At which strain along [001] under uniaxial stress does the volume per atom of SrNb2PbO6 (P4/mmm) come to 13.215 Å³, within 0.010 Å³? We answer this with calculations using PET-MAD-S 1.6 in UPET. Calculations were possible only at -2, -1, 0, +1 and +2 %.

The search begins at 0 %, with a result of 13.254 Å³. The value so far is too high. Since stretching a crystal usually gives it more volume, the next setting should lie on the side that corrects this, so we try -2 %, which gives 13.107 Å³. A straight line through the last two runs reaches the target at about -0.5 %. The nearest available setting is -1 %, which gives 13.181 Å³. Neither -1 % nor 0 % brings the result within the tolerance, although the target of 13.215 Å³ lies between the two, and no setting sits between them. The best we can do is -1 %, which gives 13.181 Å³. Drawing a straight line between the two results, the target would be reached at about -0.5 %.